Adjusting the share of Zn replaced by Mg to set the band gap of Zn3Al2Si3N8 (Pm)

Using r2SCAN in VASP, we seek the share of Zn replaced by Mg for which the band gap of Zn3Al2Si3N8 (Pm) comes to 2.573 eV, allowing a tolerance of 0.010 eV. The crystal structures used here had been relaxed beforehand with a different method, PBEsol. Because the runs could be performed only at 0, 33.3, 66.7 and 100 %, the search for the wanted value is restricted to these settings.

We begin at 66.7 %, which yields 2.604 eV. The result lies above the target, and with only one run the direction is unknown, so a second run follows at 0 %, giving 2.421 eV. With the target bracketed by the runs at 0 % and 66.7 %, the next calculation at 33.3 % gives 2.553 eV. Between 33.3 % and 66.7 %, two neighbouring settings, the result crosses 2.573 eV, but neither value is close enough to count. The best available is 33.3 %, which gives 2.553 eV. Interpolating linearly between the two suggests that the target would be met at about 46 %.